### Point defects in crystals that contain nitrogen: screening by change in volume per atom

For 14 point defects in crystals that contain nitrogen, the question is which one has a change in volume per atom of 5.3 % within 0.4 %. Runs use r2SCAN with GPAW, one crystal at a time.

Earlier calculations provide the distance to the site's neighbours for all candidates, as shown here.

| candidate | crystal structure | defect | mean distance to neighbours (Å) |
|---|---|---|---|
| Si5GeN8 | Pm | 6.25% C | 1.84 |
| Sn3N4 | Fd-3m | Ce-doped, cell of 28 atoms | 2.32 |
| TiTa2Nb3N6 | P3m1 | 16.7% Cl | 2.68 |
| TiMo3N4 | P-6m2 | 25% S | 2.43 |
| LuYN2 | P-3m1 | 16.7% S | 2.75 |
| ZrHfCN | R3m | 25% O | 2.37 |
| ZrNbCN | R3m | 25% S | 2.51 |
| Si3Ge3N8 | R-3m | S-doped, cell of 28 atoms | 2.22 |
| ZrTiCN | R3m | 25% Sn | 2.26 |
| TaWN2 | Pmm2 | 25% Sb | 2.40 |
| TaVN2 | P-6 | 16.7% Nb | 2.16 |
| ZnSiN2 | R-3m | Al-doped, cell of 28 atoms | 2.11 |
| Nb2CN | Imm2 | 25% B | 2.27 |
| Zr4Ru2N | Fd-3m | W-doped, cell of 28 atoms | 2.61 |

Within point defects in crystals that contain nitrogen, earlier data link a larger distance to the site's neighbours with a larger change in volume per atom in most cases. This guides the choice, and the rule is not applied beyond point defects in crystals that contain nitrogen.

First candidate: ZrNbCN with 25% S, giving 6.6 %. Too high: the search moves to a smaller distance to the site's neighbours, choosing TiMo3N4 with 25% S (2.43 Å). The result is 10.7 %. With TiMo3N4 with 25% S, the result moved the wrong way despite its distance to the site's neighbours. Other factors play a part, and the search goes on. The next candidate, TaVN2 with 16.7% Nb, has a smaller distance to the site's neighbours of 2.16 Å and gives −0.1 %. A linear estimate through the last two points gives a distance to the site's neighbours of about 2.29 Å, so Nb2CN with 25% B, at 2.27 Å, is next. It yields 1.4 %. Below target, so a larger distance to the site's neighbours is needed. ZrHfCN with 25% O, at 2.37 Å, gives 0.1 %. ZrHfCN with 25% O goes against the expected trend and lands further from the target. The distance to the site's neighbours alone does not decide, and the search goes on. The next candidate, TaWN2 with 25% Sb, has a larger distance to the site's neighbours of 2.40 Å and gives 5.1 %. This crystal is the one that was looked for. No further candidates are checked.